The aim is to find the thickness of a film with (100) faces that gives RhW (Pmma) a density of states near the Fermi level of 0.967 states/eV per atom, within 0.010 states/eV per atom. This is worked out with a series of calculations using PBEsol in VASP. Only 6.6, 8.8, 11 and 13.2 Å are available as settings for the runs.

At 8.8 Å, the first calculation comes out at 0.855 states/eV per atom. That is too low, and a single run does not show which way to go, so the next run is at 6.6 Å. It gives 0.962 states/eV per atom. This meets the target of 0.967 states/eV per atom within the tolerance, so no further runs are needed. In all, the search took two runs.